**Selecting from films that contain germanium by electron affinity**

Our task is to find, among 8 films that contain germanium, a crystal with an electron affinity of 3.5 eV, within 0.1 eV. Each candidate is calculated in turn with vdW-DF2, using SIESTA 5.4.2. Before these calculations were made, the crystal structures had been relaxed with a different method, PBE.

The table below gives the band gap of every candidate, taken from earlier calculations.

| candidate | crystal structure | film | band gap (eV) |
|---|---|---|---|
| GeSnO4(010) | Cmmm | 13.3 Å | 0.63 |
| ZnGeN2(11-20) | R3m | 4.8 Å | 0.49 |
| TiGeO4(010) | Cmmm | 13.0 Å | 1.28 |
| GeSnS2(010) | Cm | 4.0 Å | 1.21 |
| SiGeO4(110) | C222_1 | 5.1 Å | 4.06 |
| SiGe(001) | Pmma | 5.6 Å, H-capped | 2.05 |
| ZnGeSeC(11-20) | R3m | 3.5 Å | 1.57 |
| SiGe2(100) | I-4m2 | 6.0 Å, H-capped | 1.48 |

Within films that contain germanium, earlier results show that a smaller electron affinity is mostly found together with a larger band gap, and we let this guide the choice.

The first candidate is ZnGeN2(11-20), and the calculation gives an electron affinity of 5.4 eV. As the last result is too high, we pick SiGe(001), whose band gap of 2.05 eV is larger, and find 3.5 eV. That falls within the tolerance, so the search ends here with this crystal after two runs.